The search concerned AlGa2N3 (Cc): at which biaxial strain in the (001) plane would its band gap be 2.435 eV, within 0.008 eV? It was carried out with PBE in ABINIT. Only the settings -3, -2, -1 and 0 % were open to calculation.

A first run was made at 0 %. It gave 2.304 eV.

The opening run sat at the limit of the available settings and fell short of the target. With every remaining setting lying on one side, -2 % followed and gave 2.433 eV. This result met the target of 2.435 eV within the tolerance, which ended the search after two runs.